## Share of P replaced by As needed to reach a target mean nearest-neighbour distance in ZnSiP2 (I-42d)

We look for the share of P replaced by As at which the mean nearest-neighbour distance of ZnSiP2 (I-42d) equals 2.321 Å, allowing a tolerance of 0.002 Å. The answer comes from calculations with PBEsol in VASP 6.6.1. Calculations are available only at the following settings: 0, 25, 50, 75 and 100 %.

We begin at 100 %, where the calculation gives 2.387 Å. The search began at one boundary of the settings, where the value proved too high. Moving to the only side left, it tries 75 % and finds 2.326 Å. The value came closer to the target but did not reach it, so the next run is at 25 %, further along. The result is 2.290 Å. The results at 25 % and 75 % bracket the target. A run at 50 %, in between, gives 2.315 Å. Between 50 % and 75 %, two adjacent settings, the computed value passes 2.321 Å, but neither result is within the tolerance. 75 % is the closer one, with 2.326 Å. Interpolating linearly, the target would be reached at about 64 %.